This section looks for a crystal among 9 crystals of two elements whose band gap is 1.13 eV, give or take 0.09 eV. Candidates are calculated one by one with PW91 in Quantum ESPRESSO.

The mean nearest-neighbour distance of every candidate is already known from earlier calculations. The table below collects these values.

| candidate | structure | mean nearest-neighbour distance (Å) |
|---|---|---|
| SiC | R3m | 1.8944 |
| NbN | rock salt | 2.2106 |
| ScAs | rock salt | 2.7411 |
| SiC | wurtzite | 1.8939 |
| NbC | NiAs type | 2.2424 |
| AlSb | wurtzite | 2.6889 |
| SiO2 | P3_221 | 1.6224 |
| BAs | wurtzite | 2.0811 |
| RuOs | P-6m2 | 2.6750 |

Earlier results for crystals of two elements show that those with a larger mean nearest-neighbour distance mostly have a smaller band gap, which helps guide the choice here. Our first calculation, for SiC (R3m), yields 2.00 eV. With the result above the target, we try BAs, whose mean nearest-neighbour distance of 2.0811 Å is larger. Its result is 1.17 eV. It therefore matches the target of 1.13 eV, and the search is complete.